**Crystals of space group P-62m screened by density of states near the Fermi level**

Task: among 11 crystals of space group P-62m, find one with a density of states near the Fermi level of 0.22 states/eV per atom (tolerance 0.04 states/eV per atom). Method: LDA (VWN), in FLEUR MaX-R8.1, one candidate per run. Before these calculations, the structures had been relaxed with r2SCAN. Known in advance, the mean atomic mass of every candidate:

| candidate | mean atomic mass (u) |
|---|---|
| Ti3Co3Si2Pb | 64.86 |
| TiWGe | 101.45 |
| ScHf5 | 156.23 |
| LiHf5 | 149.90 |
| NbMoSi | 72.31 |
| Hf5Cd | 167.48 |
| Pd2Si | 80.31 |
| TiNiGe | 59.73 |
| TaMoSi | 101.66 |
| Hf5Ta | 178.90 |
| ZrO | 53.61 |

The choice is guided by earlier results for crystals of space group P-62m, in which those with a higher mean atomic mass mostly also have a higher density of states near the Fermi level.

First candidate: TaMoSi, with a density of states near the Fermi level of 0.36 states/eV per atom. The result exceeds the target. Next: Pd2Si, whose mean atomic mass is lower (80.31 u). Result: 0.21 states/eV per atom. The target is 0.22 states/eV per atom, and this crystal meets it. Total: two runs.